Using GPAW with PBEsol, we looked for the strain along [100] under uniaxial stress at which Ni2Cu3 (C2/m) attains a mean nearest-neighbour distance of 2.449 Å, accepting results within 0.002 Å. Runs are available at -3, -2, -1 and 0 % and at no other settings.

Our first calculation was done at -2 %. It yields 2.435 Å.
The value so far is too low. Since stretching a crystal usually moves its atoms apart, the next run moved to 0 %, which gave 2.459 Å.
From a straight line through the last pair of results, the target should be reached near -0.8 %. The nearest setting available to us is -1 %, and it yields 2.450 Å.
This is within the tolerance of the target value, so the search ends here after three runs.